Finding the biaxial strain in the (010) plane that gives Cs4V2S5 (Cm) a chosen density

In this search, the setting that changes is the biaxial strain in the (010) plane, and the goal is a density of 3.01 g/cm³ for Cs4V2S5 (Cm), within 0.01 g/cm³. All runs use PBEsol in the unnamed code. The calculations can only be carried out at a fixed set of settings, namely -2.4, -1.6, -0.8 and 0 %.

At -0.8 %, the starting point, the result is 3.05 g/cm³.

The value so far is too high. Since stretching a crystal usually lowers its density, the next setting to try is 0 %, on the side this points to. It gives 3.01 g/cm³. That result lies within the tolerance, and the search ends here, after two runs.